The task: find one of 10 crystals of space group Amm2 whose band gap is 0.668 eV, within 0.040 eV. We calculate candidates one by one with r2SCAN+D3(BJ) in GPAW 26.7.0. All structures are first relaxed with r2SCAN. Only then do we compute the values. We already know the mean atomic mass for each candidate:

| candidate | mean atomic mass (u) |
|---|---|
| Al3GaSb3As | 74 |
| Al3GaSb2As2 | 68 |
| Ga3InAs4 | 78 |
| AlIn3SbAs2P | 84 |
| K4Ag2AsP | 60 |
| Al3GaSb4 | 80 |
| AlIn3SbP3 | 73 |
| CsRbCu2S4 | 59 |
| Al3GaSbAs3 | 62 |
| GaAl3As4 | 56 |

Earlier results for crystals of space group Amm2 show that those with a higher mean atomic mass mostly have a smaller band gap. We use this to guide the choice.

The first candidate is Al3GaSb3As. Its band gap comes out as 0.166 eV. The result lies below the target. The next candidate needs a lower mean atomic mass. We take K4Ag2AsP (60 u) and get 1.458 eV. We draw a straight line through the last two points. It predicts the target near a mean atomic mass of 69 u. The closest remaining candidate is Al3GaSb2As2 (68 u). Its result is 0.809 eV. The linear estimate gives a mean atomic mass of about 70 u. Of the crystals left, AlIn3SbP3 lies nearest, at 73 u. We get 0.660 eV. So this crystal is the one we want. The search ends.